At which pressure does the linear thermal expansion coefficient at 300 K of GaP (zinc blende) come to 2.2 ×10⁻⁶/K, within 0.1 ×10⁻⁶/K? PBEsol calculations in Quantum ESPRESSO were used to find out. The available runs covered 0, 2, 4 and 8 GPa, and nothing in between or beyond.

A first calculation at 2 GPa returned 4.1 ×10⁻⁶/K. This was too high. With only one run, the direction was not yet known, so a second run was made at 0 GPa. It gave 4.9 ×10⁻⁶/K. A linear estimate from the last two results put the target at about 6.7 GPa. The run was made at 8 GPa, the closest setting, and gave 2.2 ×10⁻⁶/K. This satisfied the target value, 2.2 ×10⁻⁶/K, within the tolerance. The search was stopped after three runs.